**A target net spin moment per atom sought across films with (100) faces**

Calculations with PBEsol in VASP 6.6.1 are used to find, among 13 films with (100) faces, one whose net spin moment per atom equals 0.24 μB within 0.06 μB. One candidate is calculated at a time.

The table below lists, for each candidate, the density of states near the Fermi level obtained in earlier calculations.

```
candidate        crystal structure                    film  DOS within 0.2 eV of the Fermi level (states/eV per atom)
CoCu4(100)                    C2/m                  10.9 Å                                                       0.82
ThFe2Si2(100)               I4/mmm                   6.0 Å                                                       1.11
CaFe2As2(100)               I4/mmm                   7.9 Å                                                       0.82
CoIr2(100)                    Immm                   6.7 Å                                                       1.36
CaCoNiAs2(100)               I-4m2                   8.0 Å                                                       0.66
VO2(100)                  P4_2/mnm                   4.5 Å                                                       0.39
TaVN(100)                   P4/nmm                   6.1 Å                                                       0.81
LaCoCuGe2(100)               I-4m2                   8.3 Å                                                       0.74
FeNi(100)                     C2/m                  16.2 Å                                                       0.97
YMnSi(100)                  P4/nmm                   5.8 Å                                                       0.93
MgMn2ZnGe2(100)                  –  8 Å, Zn at the surface                                                       0.57
FeCo8(100)                  I4/mmm                  14.8 Å                                                       1.11
CoNiCu(100)                   Imm2                   4.9 Å                                                       1.35
```

The choice of candidate is guided by earlier results for films with (100) faces: where the density of states near the Fermi level is higher, the net spin moment per atom is mostly larger as well. CoNiCu(100) is taken first. Its net spin moment per atom comes out as 0.81 μB. To bring the result down, a crystal with a lower density of states near the Fermi level is chosen, namely ThFe2Si2(100) at 1.11 states/eV per atom, and it yields 0.22 μB. This value lies within the tolerance, which identifies the crystal sought. The search stops after two runs.